Among 11 sheets that contain molybdenum, one with an electron affinity of 4.08 eV, within 0.05 eV, is sought. Calculations use PBE+D3(BJ) in the unnamed code, one candidate per run.

Candidate mean nearest-neighbour distances from earlier calculations are tabulated below.

```
candidate           form  mean nearest-neighbour distance (Å)
MoTeSe          2 layers                                 2.60
Re2WMo2S10  single layer                                 2.38
WMo2S6      single layer                                 2.40
WMoTe4      single layer                                 2.74
WMoO4       single layer                                 2.03
NbReMoS6    single layer                                 2.40
MoSe2           5 layers                                 2.53
MoSeS       single layer                                 2.44
CdMoTeO6        2 layers                                 1.87
WMoSe2S2        2 layers                                 2.44
MoS2            2 layers                                 2.40
```

Guide for sheets that contain molybdenum: a larger mean nearest-neighbour distance mostly means a smaller electron affinity, according to earlier results.

The search starts with CdMoTeO6, which gives 4.90 eV.

Since the value exceeds the target, Re2WMo2S10 is chosen next for its larger mean nearest-neighbour distance of 2.38 Å. Result: 4.35 eV.

By a linear estimate from the last two results, the target lies at a mean nearest-neighbour distance near 2.63 Å. MoTeSe, at 2.60 Å, is the closest remaining candidate and gives 3.51 eV.

The last value is too low. Moving to a smaller mean nearest-neighbour distance, the next candidate is WMo2S6, with 2.40 Å. It gives 4.14 eV.

To bring the value down, a crystal with a larger mean nearest-neighbour distance is taken: WMoSe2S2, at 2.44 Å. Its result is 4.03 eV.

The target of 4.08 eV is met by this crystal, and the search stops here.